This search goes through 13 crystals that contain lithium to find one with a shear modulus of 39.9 GPa, within 3.0 GPa. Candidates are calculated one by one with SevenNet-0, using SevenNet.

The following table gives the volume per atom of the candidates, taken from earlier calculations.

| candidate | volume per atom (Å³) |
|---|---|
| Li2TaBiO6 (R3) | 11.5 |
| Ca4Li5Al3 (P2/m) | 24.3 |
| Li2VNiS4 (C2/m) | 15.3 |
| LiPd2Bi (Pm-3m) | 17.6 |
| LiCuAgSe2 (C2/m) | 22.2 |
| Li2SnTe3 (Cc) | 32.7 |
| Li2Zn3Te4 (P-43m) | 27.5 |
| Li2TaSbO6 (R3) | 10.8 |
| Li2CdSnS4 (I-42m) | 23.3 |
| Li2Ga2SO3 (Pc) | 13.2 |
| LiZnF3 (Pnma) | 10.8 |
| Li5Al4 (P-3m1) | 16.1 |
| LiTa2AgO6 (Cmmm) | 12.1 |

Among crystals that contain lithium, a larger volume per atom mostly goes with a lower shear modulus, as earlier results show. We use this to choose among the candidates. The first calculation is for Li2Ga2SO3 and gives 30.1 GPa. This is too low, so the next candidate should have a smaller volume per atom. We take Li2TaSbO6, whose volume per atom is 10.8 Å³. It gives 89.2 GPa. From the last two results, a straight line points to a volume per atom near 12.8 Å³. LiTa2AgO6 is nearest among those left, with 12.1 Å³, and gives 81.1 GPa. No crystal was found. To see why the search stops, compare two facts. First, the results so far and the search rule require a volume per atom between 12.1 Å³ and 13.2 Å³. Second, none of the candidates not yet tried lies in that range. The result nearest to the range was 30.1 GPa, for Li2Ga2SO3.